We have 12 crystals of space group Pm that contain nitrogen and want one with a band gap of 4.0 eV, allowing 0.1 eV. Calculations with LDA in VASP 6.6.1 are made for one candidate at a time. Earlier calculations have already provided the mean nearest-neighbour distance for all candidates. They are collected in the following table.

```
candidate   mean nearest-neighbour distance (Å)
AlBN2                                    1.5254
Si2GeN4                                  1.7407
HfSi2N4                                  1.7685
NbMo3C2N2                                2.1636
V2W3C2N3                                 2.1105
CrWMo6N8                                 2.1047
Si5GeN8                                  1.7337
Si5PbN8                                  1.7559
Nb3AlGa2N8                               1.8681
SiPb2N4                                  1.9473
GaAlN2                                   1.8928
AlGa2SbN4                                1.9319
```

Among crystals of space group Pm that contain nitrogen, a larger mean nearest-neighbour distance has mostly gone together with a smaller band gap in earlier results, and this guides our choice.

1. The first candidate is Si2GeN4, and its band gap comes out as 3.7 eV.
2. We fall short of the target, so the next candidate is Si5GeN8, with a smaller mean nearest-neighbour distance of 1.7337 Å. Its result is 4.1 eV.

The search is finished, since this crystal comes close enough to 4.0 eV. It took two runs.